We want the volume per atom of CrMo3CN3 (Pm) to come to 9.563 Å³, within 0.008 Å³, by changing the pressure. Calculations with SCAN in VASP 6.6.1 show when it does. Keep in mind that runs can be done at 0, 1.5, 3 and 6 GPa and nowhere in between.

Start with 6 GPa: the result is 9.473 Å³. Because pressure lowers the volume per atom, a value that is too low points to 3 GPa. That run gives 9.547 Å³. The step helped but was too short. Continuing to 0 GPa gives 9.625 Å³. The runs at 0 GPa and 3 GPa lie on either side of the target, so we go to 1.5 GPa between them and get 9.585 Å³. Neither 1.5 GPa nor 3 GPa lands within the tolerance, although their results lie on either side of 9.563 Å³. Of the two, 3 GPa comes closest, with 9.547 Å³. Linear interpolation suggests the target would be met at about 2.4 GPa.